The aim is to find, among 11 crystals that contain magnesium, one with a formation energy of -2.61 eV/atom (tolerance 0.10 eV/atom). Each candidate is calculated in turn with PBE in the unnamed plane-wave code. Each candidate already has a calculated volume per atom from earlier work. These are the values:

```
candidate,volume per atom (Å³)
Mg2Zn3CdO6 (C2),12.9
Mg2InAgSe4 (Cm),27.9
Mg4CuO5 (R-3m),9.7
Mg2SiGeO6 (R3),9.6
MgBe3O4 (P3m1),8.3
Mg5ZnO6 (R3),12.2
Ca3Mg2 (P4/mbm),34.8
La2MgTlAg4 (P4/mmm),24.3
MgIn5 (P-62m),26.5
Mg3HgSeS3 (P3m1),25.0
MgZn5S6 (Cm),20.7
```

For crystals that contain magnesium, previous results show a trend: larger volume per atom, mostly higher formation energy. The choice of candidates follows it.

The first run, for Mg2SiGeO6, gives -2.39 eV/atom.

Too high. Moving to a smaller volume per atom, I ran MgBe3O4 (volume per atom 8.3 Å³) and got -2.55 eV/atom.

This crystal meets the target within the tolerance. Total: two runs.